Which of 10 films with (100) faces has a minimum direct gap of 1.46 eV, within 0.10 eV? The minimum direct gap is calculated with PBEsol in VASP 6.6.1, one candidate at a time. Values of the mean nearest-neighbour distance for all candidates were available from earlier calculations and are collected below.

| candidate | crystal structure | film | mean nearest-neighbour distance (Å) |
|---|---|---|---|
| RbO(100) | Immm | 8.3 Å | 2.11 |
| Mg3Zn2HgO6(100) | C2 | 9.8 Å | 1.95 |
| TiAg4S4(100) | I-42m | 5.9 Å | 2.34 |
| Ga2AsP(100) | Pmn2_1 | 7.9 Å | 2.36 |
| MgZnHg3Te5(100) | Imm2 | 6.8 Å | 2.72 |
| MgCdF4(100) | Cmmm | 7.0 Å | 2.02 |
| Ga5Sb4As(100) | I-4 | 19.0 Å | 2.58 |
| RbC2N3(100) | Pbcm | 8.6 Å | 1.49 |
| AlGa2P2N(100) | Imm2 | 3.6 Å | 2.07 |
| Hf5Se2O8(100) | – | 12 Å, Se at the surface | 2.11 |

The choice is guided by earlier results for films with (100) faces, in which a larger mean nearest-neighbour distance mostly coincides with a smaller minimum direct gap.

The first candidate is Hf5Se2O8(100), with a minimum direct gap of 0.36 eV. This is too low, so a crystal with a smaller mean nearest-neighbour distance is next: Mg3Zn2HgO6(100), with a mean nearest-neighbour distance of 1.95 Å. It gives 1.40 eV. This crystal satisfies the tolerance and is the one looked for, and the search concludes after two runs.